The task is to find the strain along [100] under uniaxial stress that brings the minimum direct gap of Al3B5N8 (Cm) to 3.175 eV, within 0.008 eV, using PBEsol in Quantum ESPRESSO. Here the choice is fixed in advance: a run is possible at -2, -1, 0, +1 and +2 % and at no other setting.

We start at 0 % and get 3.132 eV.

This falls short of the target. One result alone doesn't tell us which way to go, so a second run at -1 % follows and gives 3.081 eV.

Put a straight line through the last two results and it crosses the target around +0.8 %. The closest setting on offer is +1 %, which gives 3.156 eV.

That went the right way but not far enough, so we go on to +2 %, which gives 3.177 eV.

Close enough to 3.175 eV, and the search ends after four runs.